**Finding the pressure that gives AlGaIn2S6 (P-6m2) the wanted lattice parameter a**

For AlGaIn2S6 (P-6m2), we search for the pressure that gives a lattice parameter a of 3.9364 Å within 0.0010 Å, calculating each setting with PET-MAD-S 1.6 in UPET. Keep in mind that calculations are available only at 0, 0.5, 1 and 1.5 GPa, so the answer has to be one of these settings.

We start at 0 GPa and obtain 3.9515 Å.

So far the result is too high. Recall that pressure usually shortens the lattice parameters. Following that, we try 1 GPa next and obtain 3.9362 Å.

The target is met within the tolerance, and the search is complete.